We look for the shear strain between [11-20] and [0001] that brings the minimum optical phonon frequency of BaSi2 (CdI2 type) to 127 cm⁻¹, with a tolerance of 1 cm⁻¹, using PBE+D3 calculations in CP2K. The set of available settings is limited to 0, +1.5, +3 and +4.5 %.

The first calculation is made at +4.5 % and gives 120 cm⁻¹. At the extreme setting the value is too low. With no setting further out to try, the search has to continue on the opposite side, and +1.5 % is the next candidate. Its result is 133 cm⁻¹. From a straight line through the two most recent points, the target lies near +2.9 %. At +3 %, the nearest available setting, the result is 127 cm⁻¹. This is within the tolerance, so the search stops here.

Below is a summary of all the runs, kept in the order in which they were made.

| strain (%) | min. optical phonon at Γ (cm⁻¹) |
|---|---|
| 4.5 | 120 |
| 1.5 | 133 |
| 3 | 127 |